## A search through films that contain selenium for a wanted value of minimum direct gap

Problem: among 11 films that contain selenium, find one with a minimum direct gap within 0.07 eV of 2.37 eV. Method: LDA, in SIESTA, calculating one candidate after another. From earlier calculations we already know the mean nearest-neighbour distance of every candidate. These values are collected in the following table.

| candidate | crystal structure | film | mean nearest-neighbour distance (Å) |
|---|---|---|---|
| MgZnSe2(10-10) | P6_3mc | 7.2 Å | 2.4269 |
| InCuSe2(110) | I-42d | 4.1 Å | 2.4310 |
| MgZnSeS(11-20) | P3m1 | 8.1 Å | 2.3597 |
| CdSe(110) | zinc blende | 6.5 Å | 2.5911 |
| SrSe(110) | rock salt | 15.4 Å | 3.0155 |
| GeSnSe2(110) | Cmc2_1 | 4.2 Å | 2.6390 |
| MgPbTeSe(11-20) | R3m | 8.5 Å | 2.7061 |
| ZnHgTeSe(11-20) | P3m1 | 8.5 Å | 2.5256 |
| ZnSe(11-20) | wurtzite | 7.9 Å | 2.3948 |
| Hg3TeSe2(110) | – | 7 Å, Se at the surface | 2.6867 |
| SnPbTeSe(100) | P4/nmm | 8.8 Å | 2.9074 |

We can be guided by a trend seen before in films that contain selenium: those with a larger mean nearest-neighbour distance mostly have a smaller minimum direct gap.

Starting with MgZnSeS(11-20), we find a minimum direct gap of 2.78 eV. Too high. We therefore choose ZnHgTeSe(11-20), whose mean nearest-neighbour distance is larger (2.5256 Å), and find 1.47 eV. From a straight line through the last two results we estimate a mean nearest-neighbour distance of 2.4116 Å. The nearest candidate left is MgZnSe2(10-10), with 2.4269 Å, giving 2.08 eV. A straight line through the last two results puts the target at a mean nearest-neighbour distance of about 2.3800 Å. Of the remaining crystals, ZnSe(11-20) comes nearest (2.3948 Å), and it gives 2.38 eV. That matches the target of 2.37 eV, and the search is complete.